The task is to find, among 10 crystals that contain zinc, a crystal whose maximum zone-centre phonon frequency without LO shift is 639.8 cm⁻¹ to within 20.0 cm⁻¹. Candidates are computed one by one with SevenNet-l3i5 in SevenNet. The volume per atom of each candidate is known from earlier calculations and is listed below.

| candidate | volume per atom (Å³) |
|---|---|
| Zn2CuO3 (Imm2) | 12.2 |
| MgZn2CdO4 (P3m1) | 13.4 |
| Zn2TeSe (R3m) | 26.6 |
| ZnPd6BBi (P-6) | 15.3 |
| MgZnF4 (P-42_1m) | 11.8 |
| Li2Zn2GaSb (Pm) | 18.6 |
| ZnAg2SiS4 (Pmn2_1) | 21.4 |
| Zn6Al3GaO12 (Cm) | 11.1 |
| Na2TaZnO4 (P-6m2) | 14.4 |
| Lu2Zn4CoPb4 (Pmm2) | 22.0 |

Among crystals that contain zinc, a larger volume per atom has mostly gone together with a lower maximum zone-centre phonon frequency without LO shift in earlier results, and we use this to choose. The search begins with Li2Zn2GaSb, which gives 283.4 cm⁻¹. The result lies below the target. We therefore move to Zn6Al3GaO12, with a smaller volume per atom of 11.1 Å³, and obtain 735.2 cm⁻¹. The linear estimate from the last two results places the target near a volume per atom of 12.7 Å³. The closest remaining candidate is Zn2CuO3, at 12.2 Å³, which yields 472.0 cm⁻¹. A linear estimate based on the last two results suggests a volume per atom of about 11.5 Å³. We therefore calculate MgZnF4, whose volume per atom of 11.8 Å³ is the nearest remaining, and find 488.8 cm⁻¹. There is no match, then. According to both the search rule and the results in hand, the crystal we want ought to have a volume per atom somewhere between 11.1 Å³ and 11.8 Å³. None of the untried candidates lies between those values. Of everything computed, Zn6Al3GaO12 came closest, at 735.2 cm⁻¹.